We ask at which pressure the volume per atom of LaCu2 (P6/mmm) reaches 20.10 Å³ within 0.10 Å³, and answer this with optB88-vdW calculations in SIESTA. We compute this quantity only at 0, 2.5, 5, 7.5 and 10 GPa.

Starting at 7.5 GPa, we obtain a value of 18.98 Å³. With the current value too low, we turn to 2.5 GPa, because pressure lowers the volume per atom. This run yields 20.07 Å³. The result meets the tolerance, and no further runs are needed.